Finding the thickness of a film with (10-10) faces at which Ca2PbF6 (P-3m1) reaches a wanted mean nearest-neighbour distance

I search for the thickness of a film with (10-10) faces at which the mean nearest-neighbour distance of Ca2PbF6 (P-3m1) comes to 2.2506 Å, accepting a deviation of 0.0030 Å. Each run is a PBE calculation in Quantum ESPRESSO 7.5. Only the following settings can be computed: 3.5, 7, 10.4 and 13.9 Å.

My first calculation is at 13.9 Å, and the result is 2.3266 Å.

Starting from the extreme setting gave a value that is too high, so I move inward to 10.4 Å. The result is 2.3005 Å.

The last step went the right way but not far enough, so I go on to 7 Å. It gives 2.2593 Å.

Still not far enough. I move on to 3.5 Å and obtain 2.2519 Å.

With this I have met the target of 2.2506 Å after four runs.